We seek the biaxial strain in the (001) plane at which Sc6GaN7 (Immm) has a strain normal to the plane of −0.257 %, within 0.060 %. The calculations use SevenNet-l3i5 in SevenNet 0.13.0. Only the following settings can be computed: -1, -0.5, +0.5 and +1 %.

First run: at +1 %, the value is −0.550 %. The value so far is too low. We know that a crystal that is stretched in a plane usually gets thinner across it. The next setting is therefore +0.5 %. It gives −0.280 %. The run at +0.5 % gives −0.280 %, which meets the target. In total, two runs were made.